One candidate at a time, r2SCAN calculations in the unnamed code give the electron affinity of 13 films with (001) faces until one reaches 3.5 eV, within 0.1 eV. Candidates and their band gap, from earlier calculations:

```json
[
  {"candidate": "Li2O(001)", "crystal structure": "Pnma", "film": "8.7 Å", "band gap (eV)": 3.034},
  {"candidate": "PbSe(001)", "crystal structure": "rock salt", "film": "9.2 Å", "band gap (eV)": 1.083},
  {"candidate": "TaInSe2S2(001)", "crystal structure": "P2_1/c", "film": "9.5 Å", "band gap (eV)": 0.431},
  {"candidate": "Sr5TeSe4(001)", "crystal structure": "I4/m", "film": "12.6 Å", "band gap (eV)": 2.614},
  {"candidate": "HfSe2(001)", "crystal structure": "P2_1/c", "film": "6.6 Å", "band gap (eV)": 1.719},
  {"candidate": "TiO2(001)", "crystal structure": "C2/m", "film": "12.4 Å", "band gap (eV)": 2.954},
  {"candidate": "TaGaO4(001)", "crystal structure": "P2/c", "film": "5.0 Å", "band gap (eV)": 3.425},
  {"candidate": "ScN(001)", "crystal structure": "rock salt", "film": "8.9 Å", "band gap (eV)": 0.451},
  {"candidate": "ZrO2(001)", "crystal structure": "Pnma", "film": "9.7 Å", "band gap (eV)": 4.491},
  {"candidate": "KAgSiO3(001)", "crystal structure": "C2/c", "film": "5.0 Å", "band gap (eV)": 2.929},
  {"candidate": "Si(001)", "crystal structure": "diamond", "film": "4.1 Å, H-capped", "band gap (eV)": 2.521},
  {"candidate": "RuS2(001)", "crystal structure": "Pnnm", "film": "9.0 Å", "band gap (eV)": 0.145},
  {"candidate": "KNa2SbS4(001)", "crystal structure": "I-42m", "film": "11.7 Å", "band gap (eV)": 2.737}
]
```

Earlier results for films with (001) faces show that a larger band gap mostly goes with a smaller electron affinity. This guides the choice. A first run on ZrO2(001) returns an electron affinity of 1.9 eV. To bring the value up, the next candidate has a smaller band gap: KAgSiO3(001) (2.929 eV). It returns 1.5 eV. The rule of thumb fails for KAgSiO3(001), whose result drifted from the target. More than band gap is at work. To bring the value up, the next candidate has a smaller band gap: PbSe(001) (1.083 eV). It returns 3.5 eV. Done in three runs: this crystal is the one that was looked for.